**Screening crystals of space group I4/mmm by maximum zone-centre phonon frequency without LO shift**

The task was to find, among 11 crystals of space group I4/mmm, one whose maximum zone-centre phonon frequency without LO shift was 173 cm⁻¹ within 20 cm⁻¹. Candidates were calculated one at a time with CHGNet 0.3.0 in the chgnet package.

Each candidate's mean nearest-neighbour distance, taken from earlier calculations, is given in the table.

<table>
<tr><th>candidate</th><th>mean nearest-neighbour distance (Å)</th></tr>
<tr><td>MnIn2F4</td><td>2.21</td></tr>
<tr><td>Bi2TeO2</td><td>2.58</td></tr>
<tr><td>Ba2Fe2H2Se2O</td><td>2.49</td></tr>
<tr><td>Sc4AlN5</td><td>2.12</td></tr>
<tr><td>Bi2SO2</td><td>2.51</td></tr>
<tr><td>MoGe2</td><td>2.67</td></tr>
<tr><td>In2CdF4</td><td>2.24</td></tr>
<tr><td>K2La2V3O10</td><td>2.07</td></tr>
<tr><td>Bi2SeO2</td><td>2.54</td></tr>
<tr><td>Be12Pt</td><td>2.15</td></tr>
<tr><td>BaRu2As2</td><td>2.65</td></tr>
</table>

In earlier results for crystals of space group I4/mmm, the maximum zone-centre phonon frequency without LO shift was mostly lower when the mean nearest-neighbour distance was larger. The candidates were chosen with this in mind. The search began with Ba2Fe2H2Se2O, at 748 cm⁻¹. This was too high, so the next candidate had a larger mean nearest-neighbour distance: MoGe2, at 2.67 Å. It gave 178 cm⁻¹. It met the target of 173 cm⁻¹, so no further crystals were examined.